Out of 12 crystals that contain arsenic, we want the one with an effective electron mass of 1.358 mₑ within 0.050 mₑ. The effective electron mass comes from LDA calculations in CP2K, done candidate by candidate. The crystal structures were relaxed beforehand with PBEsol, not with the method used for these values. For each candidate, the minimum direct gap is known from earlier calculations and is given in the following table.

```
candidate          minimum direct gap (eV)
AlGaInAs3 (Imm2)                     0.321
Al4In3As4P3 (R3m)                    0.735
Al2Ga3Sb4As (Cm)                     0.372
SiGeAs2O (Cc)                        0.978
Al2Ga2AsP3 (Pm)                      1.316
Ga4InAs2P3 (Cm)                      0.598
Al3In2As5 (R3m)                      0.578
Al3InAs4 (Pm)                        1.051
FeAsS (P2_1/c)                       0.905
LaAs3O8 (Cm)                         2.316
GaAlAs2 (P3m1)                       0.721
B3AsN2 (I-4m2)                       0.979
```

Earlier results for crystals that contain arsenic show that those with a larger minimum direct gap mostly have a larger effective electron mass. We use this to guide the choice among the candidates.

The first candidate is B3AsN2. Its effective electron mass comes out as 0.289 mₑ.

That is too low, so next we take a crystal with a larger minimum direct gap: Al2Ga2AsP3, whose minimum direct gap is 1.316 eV. It gives 0.372 mₑ.

To bring the value up we choose a larger minimum direct gap: LaAs3O8 has 2.316 eV and gives 1.324 mₑ.

The result lies within the tolerance, so this crystal is the one we wanted.